Which of the crystals that contain germanium meets a target formation energy?

This study searches 13 crystals that contain germanium for a formation energy of -2.0331 eV/atom within 0.0800 eV/atom. Each candidate is evaluated in turn with PBEsol as implemented in Quantum ESPRESSO 7.5.

Earlier calculations provide the volume per atom for every candidate, as summarised in the following table.

\begin{tabular}{lr}
\hline
candidate & volume per atom (Å³) \\
\hline
MgZnGeO3 (P3m1) & 13.06 \\
ZrCuGe2 (P4/nmm) & 16.05 \\
Ge2BiSb3S8 (C222) & 22.87 \\
TaAlGe2O6 (Fm-3m) & 11.21 \\
GeSnSeS3 (P1) & 26.27 \\
GeSb2Se4 (I-4m2) & 25.38 \\
Si3Ge2Sn (P3m1) & 23.04 \\
Pd3PtGe4 (Pm) & 15.90 \\
Pd2Ge (P-62m) & 14.75 \\
ZnGeAsP (P3m1) & 21.16 \\
SrCaScGeO6 (F-43m) & 11.93 \\
NbSi2Ge2C (Imm2) & 17.51 \\
GeBiSbSe4 (I-4m2) & 25.98 \\
\hline
\end{tabular}

In the case of crystals that contain germanium, earlier work shows that a larger volume per atom is largely associated with a higher formation energy, and the search is steered accordingly.

The search starts with ZnGeAsP, yielding -0.1126 eV/atom.

Since the result lies above the target, the next candidate should have a smaller volume per atom. The choice is TaAlGe2O6 (11.21 Å³), giving -2.0096 eV/atom.

Agreement with -2.0331 eV/atom is achieved within the tolerance, identifying this crystal as the one sought.